**The band gap of Sc4S3O3 (P2/m) as a function of pressure**

Using VASP with HSE06, we search for the pressure giving Sc4S3O3 (P2/m) a band gap of 0.762 eV, within 0.020 eV. Structural relaxation was done separately, with r2SCAN. Runs can only be done at 0, 4, 8 and 12 GPa.

A first run at 0 GPa returns 0.966 eV. Starting from an extreme setting left just one direction open once the first value proved too high. Next in line is 8 GPa, which yields 0.755 eV. This lies within the tolerance of the target, so the search ends after two runs. For exactly 0.762 eV, interpolation between runs suggests about 7.73 GPa.